Problem: at which thickness of a film with (11-20) faces does the surface energy of CoNiPd (P3m1) reach 2.176 J/m², within 0.005 J/m²? I answer this with PBEsol calculations in the unnamed code. I can only carry out calculations at 3.9, 5.2, 6.5 and 7.8 Å and at no other setting.

My first calculation is at 5.2 Å, and the result is 2.190 J/m². This is too high, and one run does not tell me which way to go, so I try 6.5 Å. It gives 2.175 J/m². This satisfies the tolerance, so no further run is needed.